# Biaxial strain in the (001) plane and the density of Co6NiPd (Pm)

Sought here is the biaxial strain in the (001) plane at which Co6NiPd (Pm) attains a density of 10.241 g/cm³, within 0.030 g/cm³, as calculated with PBEsol in VASP. Only the following settings are available for the runs: -4.5, -3, -1.5 and 0 %.

With the first setting, -1.5 %, the value is 10.010 g/cm³.

So far the value is too low. Since stretching a crystal usually lowers its density, the next setting lies on the side that corrects this, and -3 % gives 10.229 g/cm³. With this, the search is complete after two runs.